Among 8 films that contain titanium, which one has a density of states near the Fermi level of 0.77 states/eV per atom, within 0.02 states/eV per atom? We calculate the density of states near the Fermi level one candidate at a time with PBE in Quantum ESPRESSO 7.5. Here is the mean nearest-neighbour distance for each candidate, taken from earlier calculations:

| candidate | crystal structure | film | mean nearest-neighbour distance (Å) |
|---|---|---|---|
| NaTiO2(11-20) | R-3m | 6.0 Å | 2.0421 |
| HfTiSi4(001) | – | 9 Å, Hf at the surface | 2.5846 |
| Ti4Co(10-10) | – | 13 Å, Co at the surface | 2.5963 |
| TiTa2W3(100) | P2/m | 11.2 Å | 2.6652 |
| ZrTiN2(11-20) | P-6m2 | 6.2 Å | 2.0478 |
| Ti2Ag(110) | I4/mmm | 10.4 Å | 2.7809 |
| ZrTiN(010) | Cmmm | 3.8 Å | 2.1148 |
| TiCu(001) | P4/nmm | 17.8 Å | 2.5966 |

For films that contain titanium, earlier results show that the mean nearest-neighbour distance and the density of states near the Fermi level mostly rise together, with a larger mean nearest-neighbour distance going along with a higher density of states near the Fermi level, and that guides the search.

First up is Ti2Ag(110), which gives 1.51 states/eV per atom.

The result is too high, so a crystal with a smaller mean nearest-neighbour distance comes next: ZrTiN(010), with a mean nearest-neighbour distance of 2.1148 Å. It gives 1.03 states/eV per atom.

We're above the target, so we pick NaTiO2(11-20), whose mean nearest-neighbour distance of 2.0421 Å is smaller. That gives 0.50 states/eV per atom.

The linear estimate from the last two results is a mean nearest-neighbour distance of about 2.0791 Å. Of those left, ZrTiN2(11-20) is nearest, with 2.0478 Å, and it comes out at 0.56 states/eV per atom.

We were aiming for 0.77 states/eV per atom, and combining everything computed so far with the rule we searched by, the wanted crystal should have a mean nearest-neighbour distance between 2.0478 Å and 2.1148 Å. The trouble is that no untried candidate lies in that range. Across four runs, the closest value was 0.56 states/eV per atom, for ZrTiN2(11-20).